Setting biaxial strain in the (10-10) plane so that Si3Ge2Sn (P3m1) has the wanted volume per atom

SevenNet-0 calculations in SevenNet are used to find the biaxial strain in the (10-10) plane at which Si3Ge2Sn (P3m1) has a volume per atom of 24.08 Å³, to within 0.06 Å³. The available settings are -2.4, -1.2, 0, +1.2 and +2.4 %, and no runs can be made at other values.

Initial setting +1.2 % gives 23.77 Å³. The value so far is too low. Since stretching a crystal usually gives it more volume, the next setting is +2.4 %, which gives 24.07 Å³. This is within the tolerance, so the search ends.